Which of 11 films with (11-20) faces that contain palladium has a surface energy of 1.860 J/m², within 0.030 J/m²? The surface energy is calculated with EAM in LAMMPS 22 Jul 2025, one candidate at a time. The following table gives each candidate with its mean nearest-neighbour distance, taken from earlier calculations.

| candidate | crystal structure | film | mean nearest-neighbour distance (Å) |
|---|---|---|---|
| Ni2Pd(11-20) | P-3m1 | 5.2 Å | 2.4870 |
| Co2NiPd(11-20) | R-3m | 5.1 Å | 2.4666 |
| Ni4PdPt2(11-20) | R3m | 5.3 Å | 2.4970 |
| CoPd(11-20) | R-3m | 5.4 Å | 2.5171 |
| NiPd(11-20) | R-3m | 4.0 Å | 2.5289 |
| AgAu2Pd(11-20) | P-6m2 | 7.2 Å | 2.7195 |
| Ag2Pd7(11-20) | P-31m | 9.6 Å | 2.6831 |
| PdPt(11-20) | R-3m | 5.5 Å | 2.6170 |
| AuPd(11-20) | R-3m | 8.6 Å | 2.7010 |
| CoNiPd(11-20) | P3m1 | 5.3 Å | 2.4871 |
| FePd(11-20) | R-3m | 6.8 Å | 2.5789 |

The choice is guided by earlier results for films with (11-20) faces that contain palladium, in which a larger mean nearest-neighbour distance mostly coincides with a lower surface energy.

Starting with Co2NiPd(11-20), the result is 1.945 J/m². This lies above the target. With its larger mean nearest-neighbour distance of 2.4970 Å, Ni4PdPt2(11-20) is calculated next and gives 2.092 J/m². Against the rule of thumb, the value for Ni4PdPt2(11-20) departs from the target. The mean nearest-neighbour distance is therefore only a partial guide, and the search continues. Being above the target, this calls for a larger mean nearest-neighbour distance. FePd(11-20), at 2.5789 Å, gives 1.818 J/m². Below the target, the search moves to a smaller mean nearest-neighbour distance and takes NiPd(11-20) (2.5289 Å). This gives 1.833 J/m². With a result inside the tolerance, this is the crystal sought, found after four runs.